Identification of a crystal with a prescribed electron affinity among films that contain aluminium

Which of 9 films that contain aluminium has an electron affinity of 3.809 eV, within 0.040 eV, is examined here with PBEsol in SIESTA, the electron affinity being calculated for one candidate at a time. The calculations were carried out on structures that had already been relaxed with PBE. As a starting point, the band gap of each candidate, as determined in earlier calculations, is shown below.

```
candidate         crystal structure                    film  band gap (eV)
AlGa2Sb3(11-20)                P3m1                   8.8 Å          0.764
YAl2InN4(11-20)                P3m1                   6.8 Å          1.486
GaAlN2(11-20)                  P3m1                   7.9 Å          2.082
Al2GaAs3(100)                     –  8 Å, As at the surface          1.132
Ga3AlAs4(11-20)                P3m1                   8.1 Å          1.453
Al2GaIn2Sb5(100)               Imm2                   6.8 Å          0.273
AlIn4SbP4(010)                   Cm                   6.3 Å          0.579
Al5As4P(11-20)                  R3m                   6.0 Å          0.257
AlCuS2(110)                   I-42d                   5.7 Å          1.115
```

In earlier results for films that contain aluminium, crystals with a larger band gap were mostly found to have a smaller electron affinity, and this was taken into account in choosing the next candidate. For Al2GaAs3(100), the first crystal calculated, the electron affinity comes out as 4.051 eV. The result lies above the target. Accordingly, Ga3AlAs4(11-20), whose band gap of 1.453 eV is larger, is calculated next and gives 3.770 eV. This crystal is therefore the one that was sought, and the search was concluded after two runs.